The aim of this part of the work was to locate the pressure for which the volume per atom of GeSb2Se4 (I-4m2) equals 26.102 Å³ within a tolerance of 0.030 Å³. The calculations were carried out with r2SCAN in the unnamed plane-wave code. Since runs are possible only at 0, 0.5, 1 and 1.5 GPa, the answer is restricted to these values.

An initial calculation at 1.5 GPa yields 25.464 Å³. It is known that pressure lowers the volume per atom. As the current result was too low, this pointed to 1 GPa as the next setting, and the run there gave 25.670 Å³.

Drawing a straight line through the last two points suggests that the target is reached at roughly -0.05 GPa. At the nearest available setting, 0 GPa, the calculation yields 26.114 Å³. The result is thus within the tolerance, and the search concluded after three runs in total.